I looked for the pressure that brings the volume per atom of ScAl2InN4 (P3m1) to 12.483 Å³, within 0.020 Å³, using PBEsol in the unnamed plane-wave code. We can only run at 0, 1.5, 3 and 4.5 GPa, which means the closest match among those is the best we can report.

The first setting tried is 0 GPa, which gives 12.594 Å³. The value so far is too high. Since pressure lowers the volume per atom, the next setting to try is 3 GPa, which gave 12.374 Å³. Drawing a straight line through the last two results puts the target at roughly 1.5 GPa. The closest available setting, 1.5 GPa, gives 12.482 Å³. That's within the tolerance, so the search is done.